A search over the biaxial strain in the (0001) plane for a target band gap of AlSb (wurtzite)

Calculations with HSE06@PBE in GPAW 26.7.0 are used to find a biaxial strain in the (0001) plane for AlSb (wurtzite). At that setting, the band gap should equal 1.21 eV within 0.02 eV. The structures used here come from an earlier relaxation with PBEsol. Runs are possible at -4.5, -3, -1.5 and 0 %, and at no other setting.

At 0 %, the starting point, the value is 1.58 eV. The value from the first run is too high. That run used the outermost setting, so nothing lies further in that direction. We therefore turn to -3 %, and obtain 1.40 eV. The direction was correct, yet the target was not reached. We continue to -4.5 %. The result is 1.21 eV. This is within the tolerance. No further run is needed.